We looked for the share of S replaced by Se that brings the ionisation energy of SnS2 (single layer) to 6.712 eV (tolerance 0.040 eV), calculating with PBE in VASP. Relaxation of the structures had been done with LDA ahead of these runs. The settings open to us are limited to 0, 50, 75 and 100 %.

At 100 % the result is 5.906 eV. Starting from an extreme setting gave a value below the target. That leaves only the settings on one side, and 50 % comes next, at 6.070 eV. The result moved towards the target without reaching it. Going further, to 0 %, gives 6.702 eV. That falls within the tolerance, which ends the search after three runs.